**Searching crystals that contain copper for a given band gap**

There are 13 crystals that contain copper to choose from. We look for one with a band gap of 1.49 eV, within 0.05 eV, calculating one candidate at a time with evGW0@PBEsol in VASP 6.6.1. The calculations start from structures relaxed with another method, HSE06.

The candidates and their known mean atomic masses appear in the table.

```
candidate      structure  mean atomic mass (u)
CuBSeS        I2_12_12_1                 46.35
CuBS2              I-42d                 34.62
Cu3P           ReO3 type                 55.40
AlCuTe2           Pmn2_1                 86.43
AlCuTe2            P-4m2                 86.43
Al2CuAuSe4           I-4                 78.80
AlCuSe2            I-42d                 62.12
GaCuO2              R-3m                 41.32
CuBSeS               P-4                 46.35
GaCuS2             I-42d                 49.35
ZnGa2CdCu2S6          P1                 53.06
CuBSe2             I-42d                 58.07
AlCuTe2            I-42d                 86.43
```

Among crystals that contain copper, a higher mean atomic mass has in earlier results mostly gone together with a smaller band gap. The search draws on this tendency. The search starts with GaCuS2. The result is 1.88 eV. The next candidate, AlCuSe2, has a higher mean atomic mass of 62.12 u, since the last result was too high. It gives 2.08 eV. Contrary to the rule of thumb, AlCuSe2 takes the result further from the target. Other factors besides the mean atomic mass must play a part. We go on. Since the value is too high, the next candidate should have a higher mean atomic mass. For AlCuTe2 (Pmn2_1) (86.43 u), the result is 0.72 eV. The last two results define a straight line. It reaches the target at a mean atomic mass of roughly 72.67 u, so Al2CuAuSe4, at 78.80 u, is next. Its value is 1.52 eV. This meets the target of 1.49 eV within the tolerance. The crystal sought has been found after four runs.